This section asks which strain along [010] under uniaxial stress gives Ti2IrRuO8 (Cmm2) a maximum atomic spin moment of 0.561 μB, within 0.008 μB, and answers it with PBE calculations in GPAW 26.7.0. Calculations can be done at -3, -2, -1 and 0 % and at no other setting.

The first run, at 0 %, gives 0.671 μB.
A value that is too high at the outermost setting leaves a single direction open. The search therefore continues with -2 % and obtains 0.563 μB.
This agrees with 0.561 μB to within the tolerance, and the search is complete.